Which biaxial strain in the (001) plane gives Co2NiPtGe8 (C2/m) the volume per atom we want

What biaxial strain in the (001) plane puts the volume per atom of Co2NiPtGe8 (C2/m) at 15.560 Å³? Within 0.020 Å³ is good enough. We try settings one by one with PBEsol in VASP 6.6.1. Runs are possible at -0.8, 0, +0.8 and +1.6 %. That's the full list.

At 0 %, the result is 15.501 Å³. That's our starting point.

So far the value is too low. We know that stretching a crystal usually gives it more volume. So the next setting is +0.8 %. It gives 15.614 Å³. Look at 0 % and +0.8 %. They are next to each other, and 15.560 Å³ lies between their results. But neither is within the tolerance. +0.8 % is closer, with 15.614 Å³. If we join the two results with a straight line, we reach 15.560 Å³ at roughly +0.42 %.